The task is to find the pressure that gives Y2C (R-3m) a volume per atom of 21.164 Å³. The result may differ from the target by 0.090 Å³. Each run uses PW91 in VASP. The only settings that can be computed are 0, 1.5, 3, 4.5 and 6 GPa.

The first setting tried is 0 GPa. The calculation gives 22.994 Å³. The last value was too high. It is known that pressure lowers the volume per atom. We therefore try 1.5 GPa. With this setting the result is 22.447 Å³. By a linear estimate, the target lies at about 5.0 GPa. We take the nearest available setting, 4.5 GPa. The result is 21.515 Å³. A straight line through the last two runs reaches the target at about 5.6 GPa. The nearest available setting is 6 GPa. It gives 21.114 Å³. The result falls inside the tolerance. The search is complete.